Target: a mean nearest-neighbour distance of 2.696 Å, within 0.010 Å. Candidates: 13 crystals of space group P4/mmm that contain silver. Method: PET-OMat-S in UPET 0.3.1, one candidate per run.

The candidates and their known mean atomic masses:

```
candidate   mean atomic mass (u)
AgAu                      152.42
Zr2AgPt                   121.35
Ti6AgAu                    74.01
CoAg                       83.40
Mg2AgPd                    65.72
AgMo3                      98.93
Ga2Ag                      82.44
AgBiSe2                   118.70
CdAg                      110.14
NiAg2Au4Pt                157.17
AgAsSe2                    85.18
Al4Ni2AgIr                 65.68
AgSbSe2                    96.89
```

The choice of the next candidate follows a trend from earlier results for crystals of space group P4/mmm that contain silver: where the mean atomic mass is higher, the mean nearest-neighbour distance is mostly larger as well.

First, Ga2Ag is calculated. Result: 2.618 Å. Below target, so the next candidate is AgMo3, with a higher mean atomic mass of 98.93 u. It gives 2.723 Å. The last two results define a straight line that reaches the target at a mean atomic mass of about 94.69 u. The next candidate, AgSbSe2 (96.89 u), gives 2.867 Å. Contrary to the rule of thumb, AgSbSe2 lies further from the target. Factors other than the mean atomic mass play a part. The search goes on. Since the value is above the target, the search moves to a lower mean atomic mass. CoAg, at 83.40 u, yields 2.690 Å. The search ends with this crystal.